Problem: at which strain along the line at right angles to a shortest lattice vector under uniaxial stress does the minimum direct gap of Cu2WS4 (single layer) reach 2.941 eV, to within 0.006 eV? This is answered by calculations with HSE06 in VASP 6.6.1. The crystal structures had previously been relaxed with PBEsol. The runs are restricted to 0, +1, +2 and +4 %, and no other settings are available.

The first run, at 0 %, gives 2.966 eV. The first run, at the outermost setting, gave a value that is too high. With that, the search can only move in one direction. Next comes +2 %, with a result of 2.913 eV. Linearly, the target would lie at about +0.9 %. The closest setting available is +1 %. It gives 2.941 eV. The result agrees with the target of 2.941 eV within the tolerance, so no further runs are needed.